Among 13 crystals that contain zirconium, one is to be found whose maximum zone-centre phonon frequency without LO shift equals 411 cm⁻¹ within a tolerance of 20 cm⁻¹. The candidates are calculated one after another, with PBE in SIESTA.

The search is guided by the mean atomic mass, which is known for each candidate and given in the table below.

| candidate | mean atomic mass (u) |
|---|---|
| ZrTaCl6 (Fm-3m) | 60.61 |
| ZrO2 (P4_2/mnm) | 41.07 |
| ZrO2 (rutile) | 41.07 |
| LuZrHf2 (Pmm2) | 155.79 |
| ZrHf (CsCl type) | 134.86 |
| Ba2ZrSnO6 (P4/mmm) | 58.06 |
| BaZrO3 (cubic perovskite) | 55.31 |
| ZrSnS4 (Cmmm) | 56.36 |
| ZrHfN2 (P4/mmm) | 74.43 |
| Zr2SN2 (P-3m1) | 48.50 |
| ZrAl2Cu (P4/nmm) | 52.18 |
| ZrNbCl6 (Fm-3m) | 49.60 |
| Zr2Cd (I4/mmm) | 98.29 |

Among crystals that contain zirconium, a higher mean atomic mass has mostly been found to go with a lower maximum zone-centre phonon frequency without LO shift. The choice of candidates is guided accordingly.

The search is begun with ZrAl2Cu, for which 330 cm⁻¹ is obtained. The value lies below the target. A candidate with a lower mean atomic mass is therefore needed, and ZrO2 (rutile), with 41.07 u, is calculated, giving 754 cm⁻¹. From a linear estimate based on the last two results, the target should be met at a mean atomic mass near 50.06 u. The closest candidate left is ZrNbCl6, with 49.60 u, for which 380 cm⁻¹ is obtained. The linear estimate from the last two results is a mean atomic mass of about 48.89 u. Since Zr2SN2, at 48.50 u, is the closest candidate remaining, it is calculated next, giving 575 cm⁻¹. On the basis of the results obtained and the rule used to guide the search, the required crystal is expected to have a mean atomic mass between 48.50 u and 49.60 u. None of the candidates not yet calculated falls within this interval. The closest value found is that of ZrNbCl6, 380 cm⁻¹, and the search is therefore ended after four runs.